## Among crystals of three elements, a crystal with the right density

One of 12 crystals of three elements is wanted with a density of 6.0 g/cm³, within 0.2 g/cm³. Candidates are calculated one at a time with HISS, using the unnamed code.

Each candidate comes with a known mean atomic mass, collected in the table below.

| candidate | mean atomic mass (u) |
|---|---|
| Sn2Se3S (Fmm2) | 84.40 |
| La3Sb2S (P-3m1) | 115.39 |
| TlCuTe2 (I-42d) | 130.78 |
| SrCuO2 (P4/mmm) | 45.79 |
| ZrHf2N (Cmmm) | 115.55 |
| MgGeBi2 (I-42d) | 128.72 |
| ZrTi2C3 (Immm) | 37.17 |
| Al3InSb4 (Pmm2) | 85.35 |
| SrCuO2 (Cmcm) | 45.79 |
| Ti4C3O (Cmmm) | 30.44 |
| Zn2HgSe3 (I2_12_12_1) | 94.71 |
| TiAlPt2 (P4/mmm) | 116.25 |

Past results for crystals of three elements suggest that a higher mean atomic mass mostly comes with a higher density. The search leans on that tendency when picking candidates. The search starts with Ti4C3O, which gives 5.2 g/cm³. Being too low, the result points towards a higher mean atomic mass, so SrCuO2 (P4/mmm) is tried next. Its mean atomic mass is 45.79 u, and it yields 5.8 g/cm³. This is within the tolerance of the target value, so this crystal is the answer.